To find the biaxial strain in the (001) plane that brings the minimum direct gap of GeO2 (Cc) to 5.221 eV (tolerance 0.005 eV), we ran a series of HSE06@PBE calculations in GPAW 26.7.0. The crystal structures used here had previously been relaxed with PBE. Within this study, runs can be made at -1.5, -0.75, 0, +0.75 and +1.5 % and at no other setting.

We started at 0 %, which gives 5.198 eV. This is too low. Since one run does not show which direction to take, a second run was made at +1.5 %, giving 5.145 eV.

At -0.75 %, the setting closest to the linear estimate of -0.65 %, the result is 5.222 eV. This lies within the tolerance, and the search for 5.221 eV ended after three runs.

In the following table, the runs are collected in the order in which they were carried out.

```
strain (%)  minimum direct gap (eV)
0                             5.198
1.5                           5.145
-0.75                         5.222
```